### Setting biaxial strain in the (001) plane to obtain a target minimum direct gap for PbS (rock salt)

For PbS (rock salt), the biaxial strain in the (001) plane was sought at which the minimum direct gap equalled 0.851 eV to within 0.006 eV. The runs used G0W0@PBE in VASP. The geometries had been relaxed with a different method, PBE, prior to these calculations. The workflow allowed runs at -1, -0.5, 0, +0.5 and +1 % and at no other settings.

The first run, at 0 %, gave 0.822 eV.

The result was too low. With only one point, the direction was unknown, so +0.5 % was tried next, and it gave 0.850 eV.

The result lay close enough to the target of 0.851 eV, so the search stopped here.